Goal: a transverse speed of sound of 4.7 km/s, within 0.1 km/s. Candidates: 15 crystals of three elements. Method: BEEF-vdW in VASP, one candidate per run.

From earlier calculations, the mean nearest-neighbour distance of each candidate is known:

```
candidate         structure  mean nearest-neighbour distance (Å)
Hf3CuN4               Pm-3m                               2.2481
RuGeO4                 Cmmm                               1.9440
YGaO3      cubic perovskite                               2.0808
Zr2AlB6                R-3m                               2.0111
Ti3CrN4               Pm-3m                               2.1153
TlAgS2                I-42d                               2.6025
TlCuS2                P-4m2                               2.4240
W2SiGe3                Amm2                               2.6728
Fe2CoGe               F-43m                               2.4798
Ta3VC4                Pm-3m                               2.2098
RuSiO4                 Cmmm                               1.8273
Sr2PbO4              I4/mmm                               2.2273
CuInS2                P-4m2                               2.3993
LuGaO3     cubic perovskite                               2.0750
Y3AlO                 Pm-3m                               2.5644
```

For crystals of three elements, a larger mean nearest-neighbour distance mostly means a lower transverse speed of sound. We use this to choose the next candidate.

We calculate W2SiGe3 first. It gives 3.6 km/s.

Below the target. Next candidate: TlCuS2, with a smaller mean nearest-neighbour distance of 2.4240 Å. Result: 1.8 km/s.

TlCuS2 breaks the rule of thumb. Its result moved away from the target. Clearly mean nearest-neighbour distance is not the only factor. We go on. Since the result is too low, we choose a crystal with a smaller mean nearest-neighbour distance. This is RuGeO4, at 1.9440 Å. Its result is 4.0 km/s.

Since the result is too low, we choose a crystal with a smaller mean nearest-neighbour distance. This is RuSiO4, at 1.8273 Å. Its result is 4.7 km/s.

So the search ends with this crystal, close enough to 4.7 km/s.